Target: change in volume per atom of 0.402 % ± 0.050 % among 15 oxygen-doped crystals that contain nitrogen. Candidates are calculated one by one with r2SCAN in VASP. Each candidate's distance to the site's neighbours is already known from earlier calculations, as listed below.

```
candidate  crystal structure                     defect  mean distance to neighbours (Å)
HfTiN2                P4/mmm  O-doped, cell of 32 atoms                             2.28
Zr6CN5                  P2/m  O-doped, cell of 24 atoms                             2.36
ScN                 P6_3/mmc  O-doped, cell of 32 atoms                             2.22
Ta4W2CN5                  Pm  O-doped, cell of 24 atoms                             2.21
Si2SnN4                   Cc  O-doped, cell of 28 atoms                             1.71
ZrTiN                 Pmn2_1  O-doped, cell of 24 atoms                             2.20
Ti4C3N                 Pm-3m  O-doped, cell of 32 atoms                             2.21
Zr3CN                    R3c  O-doped, cell of 30 atoms                             2.33
Sn3N4                   P31c  O-doped, cell of 28 atoms                             2.09
MgSnN2                   R3m  O-doped, cell of 28 atoms                             2.09
Hf3CN2                  P2/m  O-doped, cell of 24 atoms                             2.34
YSc2N3                 P-3m1  O-doped, cell of 36 atoms                             2.34
YSc3AlN5                  Cm  O-doped, cell of 30 atoms                             2.32
TaN                NiAs type  O-doped, cell of 36 atoms                             2.25
AlGa5P3N3               P3m1  O-doped, cell of 48 atoms                             2.15
```

In earlier results for oxygen-doped crystals that contain nitrogen, distance to the site's neighbours and change in volume per atom mostly move in opposite directions: a larger distance to the site's neighbours goes with a smaller change in volume per atom. The next candidate is chosen on that basis. Run 1, O-doped TaN: 0.279 %. The result is too low. Moving to a smaller distance to the site's neighbours, O-doped Ta4W2CN5 at 2.21 Å gives 0.392 %. Result for O-doped Ta4W2CN5: 0.392 %, which meets the target.